# Finding the share of Sn replaced by Si that gives Ge11Sn5 (Pm) a target mean nearest-neighbour distance

At which share of Sn replaced by Si does the mean nearest-neighbour distance of Ge11Sn5 (Pm) come to 2.5121 Å, within 0.0060 Å? To answer this, PBEsol calculations are run in VASP at several settings. The set of settings for which runs can be carried out is fixed to 0, 40, 60, 80 and 100 %.

At 60 %, the first calculation gives 2.4510 Å. The result lies below the target. With only one run, the direction is not yet known, so the next run is placed at 40 %. It gives 2.4673 Å. The direction was right, and the next run goes further along it, to 0 %. The result there is 2.5156 Å. This result is within the tolerance, so the search ends here.